Screening crystals that contain sulfur by density

The search asks which of 9 crystals that contain sulfur has a density of 7.252 g/cm³, within 0.090 g/cm³. The density is calculated with PBEsol in CP2K 2026.2, one candidate at a time. Before any calculation of the target property, the mean atomic mass of every candidate was already available, as listed below.

| candidate | structure | mean atomic mass (u) |
|---|---|---|
| CdHg2S3 | I-4m2 | 101.6 |
| PtSnSe2S2 | Imm2 | 89.3 |
| NaBiS2 | R-3m | 74.0 |
| NaNbS2 | P6_3/mmc | 45.0 |
| Zr2SiGeS2 | P-4m2 | 57.9 |
| Ga2S3 | R-3c | 47.1 |
| ZrHf2TiS8 | I-42m | 62.7 |
| Sn2TeS | P4/mmm | 99.3 |
| Au2GeS3 | Fdd2 | 93.8 |

Earlier results for crystals that contain sulfur show that those with a higher mean atomic mass mostly have a higher density, and this guided the choice of candidates.

The first candidate is Zr2SiGeS2, which gives 5.630 g/cm³.

To bring the value up, the search turns to Au2GeS3, which has a higher mean atomic mass of 93.8 u. Its result is 7.231 g/cm³.

This crystal is the one that was looked for, and the search stopped here.